## The maximum zone-centre phonon frequency without LO shift of crystals that contain selenium and a search for a set value

We look for a crystal among 12 crystals that contain selenium with a maximum zone-centre phonon frequency without LO shift of 447 cm⁻¹. A result within 10 cm⁻¹ counts. Each candidate is calculated on its own with rVV10 in the unnamed plane-wave code.

The mean atomic mass of each candidate is already known. It is listed below.

| candidate | structure | mean atomic mass (u) |
|---|---|---|
| HgPbSe2 | P3m1 | 141.43 |
| ZrTiSe2S2 | P3m1 | 60.19 |
| Ge3Se2S4 | P-3m1 | 56.01 |
| Mg2Al2Se5 | P-3m1 | 55.27 |
| ScSiSe3 | P-31m | 61.99 |
| Sn4TeSeS2 | Pm | 93.19 |
| Zr3Te5Se | R3 | 110.07 |
| Hf3SeS5 | R3 | 86.08 |
| TiSnSeS3 | P3m1 | 56.95 |
| InSe | P6_3/mmc | 96.90 |
| GeSe | Pnma | 75.80 |
| PdSeS | P2_1/c | 72.48 |

Earlier results for crystals that contain selenium show a trend. Those with a higher mean atomic mass mostly have a lower maximum zone-centre phonon frequency without LO shift. I used this to choose the next candidate.

Our first candidate is Zr3Te5Se, with a calculated maximum zone-centre phonon frequency without LO shift of 210 cm⁻¹.

The value is too low, so the next crystal needs a lower mean atomic mass. We try Mg2Al2Se5 (55.27 u) and get 448 cm⁻¹.

This result is within the tolerance, so the search is over. This is the crystal we wanted.